In search of the right pressure: the volume per atom of TiTaRu2 (Heusler)

My question here is simple: what pressure brings the volume per atom of TiTaRu2 (Heusler) to 14.599 Å³, give or take 0.030 Å³? To find out, I ran PBE calculations in Quantum ESPRESSO 7.5. Only the following settings could be computed: 0, 3, 6 and 12 GPa.

At 0 GPa, the result is 15.304 Å³. So far the value was too high. It is well established that pressure lowers the volume per atom, so the next setting to try was 3 GPa, and it gave 15.114 Å³.

The linear estimate from the last two runs is about 11.1 GPa. The nearest setting I can use is 12 GPa, which gives 14.608 Å³. Since this is within the tolerance, there was no need for another run.